### Finding the biaxial strain in the (0001) plane that gives Na3ICl2 (P-3m1) the static permittivity I want

The question is at which biaxial strain in the (0001) plane the static permittivity of Na3ICl2 (P-3m1) reaches 8.38, within 0.05, and PBE calculations in VASP are used to find it. Only 0, +0.8, +1.6 and +2.4 % are available as settings for the runs.

The first run, at 0 %, gives 7.45.
The first run used the setting at the very end of the range, and its result was too low, so the search continued with the settings on the only side left, beginning with +0.8 %. It gave 7.71.
Following a linear estimate based on the last two runs, the target lies near +2.86 %. The nearest available choice, +2.4 %, gives 8.40.
That meets the target within the tolerance, so we can stop here.